Searching crystals that contain nitrogen for a target Debye temperature

We calculate the Debye temperature of 11 crystals that contain nitrogen with PET-OMat-S in UPET, one candidate at a time, until one comes within 10.00 K of 636.27 K.

Here is the volume per atom for each candidate, as found in earlier calculations.

| candidate | structure | volume per atom (Å³) |
|---|---|---|
| In4SbP2N | Pmm2 | 25.34 |
| Ti2TaN3 | R32 | 10.19 |
| HfTiCN | P4/mmm | 11.17 |
| HfTiNbRuN4 | P2/m | 10.62 |
| ZrMoN2 | P312 | 11.22 |
| Mn6Co2CN | P4/mmm | 10.94 |
| Nb4CN3 | P3m1 | 11.34 |
| Zr3VN | Cmcm | 17.14 |
| Zr6CN5 | P2/m | 12.30 |
| HfTi2C2N | P-3m1 | 10.79 |
| AlGa5As2N4 | Cm | 14.74 |

Among crystals that contain nitrogen, a larger volume per atom has mostly gone with a lower Debye temperature in earlier results, and the search uses this to choose candidates.

Our first calculation is for In4SbP2N, with a result of 255.34 K.

Below target. Going to a smaller volume per atom, we calculate Zr6CN5 (12.30 Å³) and get 632.35 K.

This is the crystal we were looking for, and the search ends here.